Using the unnamed code with PBE+D3(BJ), we search for the share of S replaced by Bi at which NbMoSe2S2 (P-6m2) has a density of states near the Fermi level of 0.420 states/eV per atom, to within 0.006 states/eV per atom. Runs can be done at 0, 5.56, 12.5 and 25 %, but not at any setting in between or beyond.

We start at 0 % and get 0.394 states/eV per atom.

The first run used the setting at one end of the range, and its value came out too low. That leaves only settings on one side, so the next run uses 5.56 %. It gives 0.420 states/eV per atom.

With 0.420 states/eV per atom at 5.56 %, the target of 0.420 states/eV per atom is met after two runs.